Picking a crystal by its mean nearest-neighbour distance from crystals that contain tellurium

Using SevenNet-0 in SevenNet 0.13.0, I calculate the mean nearest-neighbour distance of 14 crystals that contain tellurium one by one until one comes to 2.3919 Å, within 0.0300 Å.

For each candidate I already have the mean atomic mass, shown in the table below.

```json
[
  {"candidate": "BaZrTe3", "structure": "P6_3/mmc", "mean atomic mass (u)": 122},
  {"candidate": "BaTiTe2H2", "structure": "Pmm2", "mean atomic mass (u)": 74},
  {"candidate": "BeTe", "structure": "wurtzite", "mean atomic mass (u)": 68},
  {"candidate": "Al2TeSeS", "structure": "Cc", "mean atomic mass (u)": 59},
  {"candidate": "ZnCdTe2", "structure": "R-3m", "mean atomic mass (u)": 108},
  {"candidate": "CoNiTe2", "structure": "P-3m1", "mean atomic mass (u)": 93},
  {"candidate": "GeSn4Te4S", "structure": "R3m", "mean atomic mass (u)": 109},
  {"candidate": "TiTe", "structure": "NiAs type", "mean atomic mass (u)": 88},
  {"candidate": "Zn2Cd3Te4Se", "structure": "I-4m2", "mean atomic mass (u)": 106},
  {"candidate": "Cu4SiGeTe6", "structure": "Cm", "mean atomic mass (u)": 93},
  {"candidate": "NaSrLaTeO6", "structure": "F-43m", "mean atomic mass (u)": 47},
  {"candidate": "MgGa2Te2Se2", "structure": "C2", "mean atomic mass (u)": 82},
  {"candidate": "HgSbTe2", "structure": "P-6m2", "mean atomic mass (u)": 144},
  {"candidate": "MgZnTe2", "structure": "P3m1", "mean atomic mass (u)": 86}
]
```

Among crystals that contain tellurium, earlier results show that a higher mean atomic mass mostly comes with a larger mean nearest-neighbour distance. So I use the mean atomic mass to decide which candidate to try.

I begin the search with HgSbTe2 and obtain 3.0355 Å. Too high. The next candidate should have a lower mean atomic mass, so I pick TiTe (88 u), which gives 2.8032 Å. Since the value is too high, I move to NaSrLaTeO6, whose mean atomic mass is lower at 47 u. The result is 2.1437 Å. A straight line through the last two results puts the target at a mean atomic mass of about 62 u. Of the candidates left, Al2TeSeS comes nearest (59 u), and it gives 2.3817 Å. It matches the target of 2.3919 Å within the tolerance, so this is the crystal I was looking for.